Young's modulus as a criterion for choosing among crystals of space group P-6m2

This entry searches 10 crystals of space group P-6m2 for a Young's modulus of 64.8 GPa, allowing a deviation of 10.0 GPa. Each candidate is calculated separately with PET-OMat-S in UPET.

Previous calculations have established the volume per atom of all candidates. The values are collected in the table that follows.

| candidate | volume per atom (Å³) |
|---|---|
| DyFePd4 | 17.697 |
| ScIn3C3 | 18.304 |
| HfV5N6 | 9.099 |
| V3Mn3Pb2 | 15.110 |
| InCu2Ag3 | 16.961 |
| VBC | 7.733 |
| ZrTa2N3 | 11.465 |
| ZrCo6SiGe5 | 13.065 |
| Al2NiAgSn2 | 19.810 |
| Cr3W2N5 | 9.272 |

For crystals of space group P-6m2, previous results indicate that the Young's modulus is mostly lower where the volume per atom is larger. The choice of the next candidate is based on this trend.

The first candidate is Cr3W2N5, for which the Young's modulus comes out as 318.9 GPa.

Being too high, this result points to a crystal with a larger volume per atom. The choice falls on ScIn3C3 (18.304 Å³), which yields 63.3 GPa.

Its value lies within the tolerance, and this crystal is accordingly the one that was sought. The search required two runs.